**Finding a crystal with the right formation energy among crystals that contain niobium**

Let's find a crystal among 9 crystals that contain niobium whose formation energy is -3.1601 eV/atom, within 0.0900 eV/atom. We run VASP with r2SCAN on one candidate at a time.

From earlier calculations, we already know the mean nearest-neighbour distance of each candidate:

\begin{tabular}{lrr}
\hline
candidate & structure & mean nearest-neighbour distance (Å) \\
\hline
TaNbAl2O8 & Pnc2 & 1.8846 \\
Ti3Nb2MoN6 & P4/mmm & 2.1215 \\
HfNb5N6 & R32 & 2.2077 \\
ZrHf2NbO8 & Cmmm & 2.0582 \\
KNbS3 & R3m & 2.4971 \\
Nb2V2CN3 & P4mm & 2.0655 \\
ScHf2Nb & Pmm2 & 3.0456 \\
HfTiNb2C4 & R3m & 2.2318 \\
HfNbN2 & C2 & 2.1829 \\
\hline
\end{tabular}

Earlier results for crystals that contain niobium show that those with a larger mean nearest-neighbour distance mostly have a higher formation energy, and we use this to guide the choice.

We start with Nb2V2CN3, and its formation energy comes out as -0.9996 eV/atom. The result exceeds the target, so a smaller mean nearest-neighbour distance is needed. TaNbAl2O8 has 1.8846 Å and gives -3.1950 eV/atom. This is the crystal we were looking for, so the search ends here.